## Determination of the share of Pb replaced by Cd at which CsPbBr3 (cubic perovskite) attains a target lattice parameter a

For CsPbBr3 (cubic perovskite), the share of Pb replaced by Cd giving a lattice parameter a of 5.808 Å, with a tolerance of 0.020 Å, was searched for. The calculations were carried out at the PET-OMat-S level using UPET 0.3.1. The accessible settings are restricted to 0, 25, 50, 75 and 100 %, and no runs are possible at any other value.

At 75 %, a value of 5.716 Å was obtained in the first run.

The first value lies below the target. To establish which way to proceed, a second run was carried out at 100 %. The result was 5.621 Å.

The last two results, joined by a straight line, place the target at about 51 %. At 50 %, the nearest setting available, 5.812 Å was obtained.

The value of 5.812 Å at 50 % satisfies the target. The search was ended after three runs.